The task is to find which of 9 crystals of space group F-43m that contain molybdenum has a Fermi velocity of 2.23 ×10⁵ m/s, within 0.07 ×10⁵ m/s. The Fermi velocity is calculated for one candidate at a time, with LDA in FLEUR. The geometries were not relaxed in these runs. They had been relaxed with PBEsol before. Known values of the mean atomic mass for the candidates are these.

```
candidate	mean atomic mass (u)
AlCuWMo	92.58
AlCu2Mo	62.51
TiNbRhMo	84.91
TaAlWMo	121.93
TaRuWMo	140.45
TiNbRuMo	84.45
TiNbAlMo	65.93
AlNiWMo	91.37
TiAlWMo	88.66
```

The candidates are crystals of space group F-43m that contain molybdenum. For such crystals of space group F-43m that contain molybdenum, earlier results link a higher mean atomic mass with a higher Fermi velocity in most cases. The choice relies on this link.

1. The search starts with TiAlWMo. The result is 2.52 ×10⁵ m/s.
2. The result is above the target. So a crystal with a lower mean atomic mass comes next: TiNbRuMo, at 84.45 u. It yields 4.05 ×10⁵ m/s.
3. For TiNbRuMo, the value went the wrong way. The rule of thumb failed here. The mean atomic mass alone does not decide. The search continues. Since the result exceeds the target, I choose AlCu2Mo, with a lower mean atomic mass of 62.51 u. It yields 2.01 ×10⁵ m/s.
4. A straight line through the last two results puts the target at a mean atomic mass of about 64.88 u. Of the remaining candidates, TiNbAlMo comes nearest, at 65.93 u. It gives 2.22 ×10⁵ m/s.

That is the crystal looked for. No further candidates are needed.